Aim: find the share of P replaced by N at which Ga5As2P3 (R3m) has a mean nearest-neighbour distance of 2.407 Å, within 0.020 Å. Method: PET-OMat-S, run in UPET 0.3.1. The choice is restricted to 0, 33.3, 66.7, 83.3 and 100 %.

Starting at 83.3 %, the value comes out at 2.134 Å. The value is below the target. With only one run the direction is unclear, so 66.7 % is tried next, giving 2.172 Å. Still short of the target, so the search continues in the same direction to 33.3 %, giving 2.251 Å. That moved towards the target without reaching it, so the next run goes further, to 0 %. It gives 2.407 Å. The result is within the tolerance. The search is complete after four runs.